Among 11 crystals that contain oxygen, one with an effective electron mass of 0.347 mₑ within 0.009 mₑ is sought. The calculations use PBE+D3 in SIESTA 5.4.2, one candidate at a time. Relaxation of the structures had been done with PBE before this step. Earlier calculations already provide band gap for all candidates, summarised in this table.

| candidate | structure | band gap (eV) |
|---|---|---|
| Cd2B2O5 | P-1 | 2.490 |
| AlGaO3 | R3c | 3.565 |
| AlGa2InO6 | R3 | 2.355 |
| LaAl3O6 | R3 | 4.576 |
| AlInO3 | R3c | 2.260 |
| MgZn2CdO4 | R3m | 0.557 |
| Al3InO6 | R3 | 3.513 |
| Mg3Zn3Cd2O8 | P3m1 | 0.716 |
| KLaSn2O6 | P4/mmm | 0.928 |
| Si3SnO8 | Immm | 2.864 |
| AlInCdO4 | R3m | 0.885 |

The choice of candidates draws on earlier results for crystals that contain oxygen, in which those with a larger band gap mostly show a larger effective electron mass.

The first candidate is Mg3Zn3Cd2O8, with an effective electron mass of 0.190 mₑ. The value lies below the target. A candidate with a larger band gap is needed. Si3SnO8, at 2.864 eV, gives 0.351 mₑ. Here the result is within the tolerance around the target 0.347 mₑ, so this is the crystal sought.